### Matching a target change in volume per atom within point defects in crystals that contain chromium

Goal: one of 15 point defects in crystals that contain chromium with a change in volume per atom of 2.586 %, within 0.300 %. Candidates are calculated singly with rev-vdW-DF2 in VASP 6.6.1. The table gives the distance to the site's neighbours of each candidate, taken from earlier calculations.

```
candidate   crystal structure                                         defect  mean distance to neighbours (Å)
CrCl3                     R-3                     Cd-doped, cell of 32 atoms                             2.60
CrAsBr                   P3m1                     Se-doped, cell of 27 atoms                             2.41
CrSe2                P6_3/mmc  25% I, +1% biaxial strain in the (0001) plane                             2.68
CrInCl2O2                Pmm2                      V-doped, cell of 24 atoms                             2.06
CrWSe4                  P-6m2                     As-doped, cell of 24 atoms                             2.54
TaCrS4                  P-6m2                     Sn-doped, cell of 24 atoms                             2.55
CrTe2                   P-3m1                     Br-doped, cell of 27 atoms                             2.61
CrPtSe4                 P-3m1                     Sb-doped, cell of 24 atoms                             2.76
CrMoSe2S2                P3m1                                          25% P                             2.41
CrWSe2S2                 P3m1                     As-doped, cell of 24 atoms                             2.44
Cr2SiTe6                P-3m1                                       12.5% Al                             2.76
CrAlCl2O2                Pmm2                     Mn-doped, cell of 24 atoms                             2.02
Cr2SiGeTe6                 R3                     Sn-doped, cell of 30 atoms                             3.04
CrGaS2Br2                Pmm2                                         25% Hg                             2.74
CrSiTe3                   R-3                     Al-doped, cell of 30 atoms                             2.57
```

Among point defects in crystals that contain chromium, a larger distance to the site's neighbours has mostly gone with a larger change in volume per atom in earlier results, and this guides my choice.

First I calculate Mn-doped CrAlCl2O2 and get 0.394 %. That is too low, so I take a crystal with a larger distance to the site's neighbours next: Se-doped CrAsBr, whose distance to the site's neighbours is 2.41 Å. It gives −3.513 %. With Se-doped CrAsBr the result went the wrong way, which shows that the distance to the site's neighbours is not the only factor. I carry on. With the result too low, I turned to Sn-doped Cr2SiGeTe6, which has a larger distance to the site's neighbours (3.04 Å), and obtained 2.725 %. That matches the target of 2.586 % within the tolerance, and I stop after three runs.